The goal is an electron affinity of 3.239 eV for SiGe (zinc blende), give or take 0.020 eV. The question is what thickness of a hydrogen-capped film with (110) faces gets there. We use PBEsol calculations in VASP 6.6.1 to find out. Runs were possible at a fixed set of settings only. These were 5.9, 9.8, 13.7 and 17.6 Å.

We start at 17.6 Å. The result is 3.645 eV. The first run sat at one end of the range of settings, and its value was too high. That leaves only settings on one side. The next run uses 13.7 Å. It gives 3.592 eV. This is closer, but not there yet. We push on to 9.8 Å and get 3.493 eV. We keep going the same way, to 5.9 Å. That gives 3.230 eV. The value is within the tolerance. No further runs are needed.